For Sc6InN7 (R-3m), which pressure brings the lattice parameter c to 54.6237 Å, within 0.0300 Å? We calculate it with optB88-vdW, using CP2K. Any run has to use one of 0, 2, 4 and 6 GPa. Settings in between are not available.

The first run, at 0 GPa, gives 54.8220 Å. So far the result is too high. The physics helps here: pressure usually shortens the lattice parameters. Following that, we run 4 GPa and obtain 54.4617 Å. A linear estimate through the last two runs points to about 2.2 GPa. We run the nearest setting, 2 GPa, and obtain 54.6387 Å. This is close enough to 54.6237 Å, within the tolerance. The search ends after three runs.